### Finding a crystal with a given minimum direct gap among crystals that contain carbon

Here it is shown how one of 16 crystals that contain carbon can be found with a minimum direct gap within 0.10 eV of 1.73 eV. Each calculation is made with PBEsol in the unnamed code and covers a single candidate.

For each candidate, the mean nearest-neighbour distance has been calculated before. The values are as follows.

| candidate | structure | mean nearest-neighbour distance (Å) |
|---|---|---|
| ScAuC | P6_3mc | 2.329 |
| YInCO | P6_3mc | 2.215 |
| MgCO3 | R-3c | 1.451 |
| Ge3C5 | P-43m | 1.766 |
| SiGeSnCO8 | Imm2 | 1.578 |
| Cu2SeC2SN2 | Pm | 1.488 |
| AlCuC2O6 | R-3 | 1.447 |
| Si4SnC5 | I-4m2 | 1.922 |
| Al4CN2O | I-42m | 1.911 |
| YScCO | P6_3mc | 2.150 |
| TiC2O6 | C222 | 1.418 |
| ZrSi7C8 | Pm | 1.895 |
| RbSrCO3F | P-6m2 | 1.841 |
| BeCN2 | I-42d | 1.537 |
| SnCO4 | C2/m | 1.516 |
| SiC4 | R-3m | 1.605 |

From earlier results it is known that, for crystals that contain carbon, the minimum direct gap is mostly smaller when the mean nearest-neighbour distance is larger. This rule, which is limited to crystals that contain carbon, is followed here. The first candidate is SiC4, for which a minimum direct gap of 2.75 eV is obtained. The result lies above the target. For this reason RbSrCO3F is taken next, as its mean nearest-neighbour distance is larger (1.841 Å). A value of 4.24 eV is obtained. The rule of thumb does not hold for RbSrCO3F: its result has moved away from the target. Other factors besides mean nearest-neighbour distance must play a part, and the search is continued. A larger mean nearest-neighbour distance should bring the value down, so ScAuC is chosen, with 2.329 Å. Its result is 0.49 eV. By a linear estimate through the last two points, a mean nearest-neighbour distance of about 2.168 Å would be needed. Of the candidates not yet calculated, YScCO comes nearest, at 2.150 Å, and its result is 1.24 eV. The result lies below the target. For this reason Si4SnC5 is taken next, as its mean nearest-neighbour distance is smaller (1.922 Å). A value of 1.11 eV is obtained. For Si4SnC5, the result moved away from the target rather than towards it. It can be seen that mean nearest-neighbour distance is not the only thing that matters. The search is therefore carried on. A smaller mean nearest-neighbour distance should bring the value up, so ZrSi7C8 is chosen, with 1.895 Å. Its result is 1.73 eV. The target, 1.73 eV, is met within the tolerance, so the search ends with this crystal after six runs.